Screening crystals that contain niobium for a given elastic constant C33

Here is how I searched 11 crystals that contain niobium for an elastic constant C33 of 240.72 GPa, to within 10.00 GPa. Each candidate was calculated separately with PET-OMat-S in UPET 0.3.1.

I already had the formation energy of every candidate from previous calculations, listed below.

| candidate | structure | formation energy (eV/atom) |
|---|---|---|
| NbWMoSi6 | I4mm | −0.419 |
| NbB2 | P6/mmm | −0.689 |
| TaNbMoP3 | P3m1 | −0.845 |
| HfTa2Nb2N5 | R-3m | −1.094 |
| Nb3V2N5 | I4/mmm | −0.946 |
| Ti3NbN4 | I4/mmm | −1.564 |
| Nb2SnC | P6_3/mmc | −0.465 |
| HfNbAl3C4 | P-6m2 | −0.412 |
| NbInNi2 | P4/mmm | −0.126 |
| NbSi3Ge3C | R3m | 0.327 |
| Nb8Ni2SiSb | P422 | −0.171 |

The choice was guided by earlier results on crystals that contain niobium: those with a higher formation energy mostly have a lower elastic constant C33.

I began with NbWMoSi6 and found an elastic constant C33 of 425.80 GPa. The result exceeded the target, and a candidate with a higher formation energy was chosen, NbSi3Ge3C at 0.327 eV/atom. This gave 165.51 GPa. Too low. Next I took NbInNi2, whose formation energy is lower (−0.126 eV/atom), and got 219.07 GPa. From a linear estimate based on the last two results, the target should be near a formation energy of −0.309 eV/atom. The closest remaining candidate is HfNbAl3C4, at −0.412 eV/atom, which gave 325.61 GPa. Following a straight line through the last two results, the target lies at a formation energy of about −0.184 eV/atom. The nearest crystal left is Nb8Ni2SiSb (−0.171 eV/atom), and its result was 248.40 GPa. So this is the crystal I was looking for, and I stopped after five runs.